Target volume per atom of ScInCu2O4 (P-3m1): scan over biaxial strain in the (0001) plane

We searched for the biaxial strain in the (0001) plane that brought the volume per atom of ScInCu2O4 (P-3m1) to 14.3 Å³, within 0.1 Å³, using MACE-MPA-0 calculations in MACE 0.3.16. Runs were limited to -3, -1.5, 0, +1.5 and +3 %, and the answer was sought among these settings only.

At 0 %, the first calculation gave 13.7 Å³. The next setting followed from physics: stretching a crystal usually gives it more volume. As the value was too low, we ran +1.5 %, which gave 14.0 Å³. From the last two runs, a linear estimate placed the target near +3.0 %. We used the closest available setting, +3 %, and obtained 14.3 Å³. That result was close enough to 14.3 Å³, so the search stopped after three runs.

Below, the runs are listed in the order they were made.

| strain (%) | volume per atom (Å³) |
|---|---|
| 0 | 13.7 |
| 1.5 | 14.0 |
| 3 | 14.3 |